Search over biaxial strain in the (010) plane for a chosen volume per atom of ZrTi3O8 (Cmmm)

For ZrTi3O8 (Cmmm) I look for the biaxial strain in the (010) plane that brings the volume per atom to 11.131 Å³, give or take 0.020 Å³, using PBE in VASP 6.6.1. My calculations are restricted to -2.4, -1.6, -0.8 and 0 %, so the answer has to come from those runs.

Run 1, at 0 %, gives 11.270 Å³. The last result is too high, and stretching a crystal usually gives it more volume. I therefore chose -0.8 % as the next setting. Result: 11.119 Å³. That is inside the tolerance, and I need no further runs. Interpolated between the runs, the value would be exactly 11.131 Å³ at roughly -0.736 %.